**Step by step: setting the lattice parameter c of Sr2CuO3 (Immm) with the share of O replaced by S**

For Sr2CuO3 (Immm), we want to find the share of O replaced by S at which the lattice parameter c comes to 14.7459 Å, within 0.1000 Å. We answer this with calculations using PBEsol in VASP 6.6.1. The settings available to us are limited to 0, 33.3, 66.7 and 100 %, so the search has to stay within these values.

We begin at 33.3 %. This first run gives 13.0209 Å.

So far the value is too low. To learn which way to move, we need a second point, and we take it at 100 %. The result is 14.7416 Å. Because this is within the tolerance, the search is finished after two runs.